The task is to find, among 13 crystals of four elements, one with a transverse speed of sound of 3.293 km/s within 0.070 km/s. Candidates are calculated one by one with r2SCAN in VASP. The table gives the volume per atom of the candidates, known from earlier calculations.

| candidate | volume per atom (Å³) |
|---|---|
| Al3GaSb2As2 (Cmm2) | 26.0 |
| GaInCu2Se4 (I-4) | 23.2 |
| BiCN2F (Cmcm) | 12.8 |
| BaCaHf2O6 (Pmm2) | 14.1 |
| Ba2TiNbO6 (Fm-3m) | 13.5 |
| AlGaPN (Pmn2_1) | 15.2 |
| Cd2Sn2AsP3 (C2) | 26.2 |
| SrAlGeH (P3m1) | 19.4 |
| ZrSiCN (P4/mmm) | 11.2 |
| AlGaInSb3 (P3m1) | 31.2 |
| ZrTaCN (P4/mmm) | 11.7 |
| Y2AlInN4 (P-4m2) | 14.9 |
| Mg2SiSnAs4 (I-4) | 25.4 |

Among crystals of four elements, a larger volume per atom has mostly gone with a lower transverse speed of sound in earlier results, and the search uses this as a guide.

First comes Al3GaSb2As2. Its transverse speed of sound is 2.972 km/s. Since the value lies below the target, GaInCu2Se4 is chosen next for its smaller volume per atom of 23.2 Å³. It yields 2.194 km/s. Against the rule of thumb, GaInCu2Se4 moved the result away from the target. The volume per atom alone does not decide the outcome. Since the value lies below the target, AlGaPN is chosen next for its smaller volume per atom of 15.2 Å³. It yields 4.153 km/s. By a linear estimate, the target lies at a volume per atom of about 18.7 Å³. The next candidate is SrAlGeH, nearest at 19.4 Å³, with a result of 3.288 km/s. Its result meets the target of 3.293 km/s within the tolerance, and the search among the crystals ends.